## Finding a chosen band gap among crystals that contain silicon

Here the question is which of 9 crystals that contain silicon gives a band gap of 4.920 eV. A deviation of 0.100 eV is allowed. The band gap is calculated candidate by candidate, using PBE0 in PySCF 2.15.1. The crystal structures were relaxed beforehand with r2SCAN. The mean atomic mass is already available for all candidates. The table gives it.

```
candidate	mean atomic mass (u)
Si5Ge (P3m1)	35.51
Si3Sn (P3m1)	50.74
SiGe (wurtzite)	50.36
SiGe3 (P3m1)	61.49
Si7Sn (Amm2)	39.41
SiGe3 (P-4m2)	61.49
SiGe2Sn (Cm)	73.01
SiGeO4 (F-43m)	27.45
Si3As4 (P-43m)	54.85
```

For crystals that contain silicon, earlier results link two properties. When the mean atomic mass is higher, the band gap is mostly smaller. The search follows this trend. The first calculation is for SiGe. It gives a band gap of 1.743 eV. Too low. The next candidate needs a lower mean atomic mass. That is SiGeO4, at 27.45 u. Its result is 6.872 eV. Draw a straight line through the last two results. It reaches the target near a mean atomic mass of 36.17 u. The closest remaining candidate is Si5Ge, with 35.51 u. Its result is 1.766 eV. The search ends here without a match. The results so far and the guiding rule place the wanted mean atomic mass between 27.45 u and 35.51 u. No untried candidate falls in that range. The closest result came from SiGeO4, with 6.872 eV.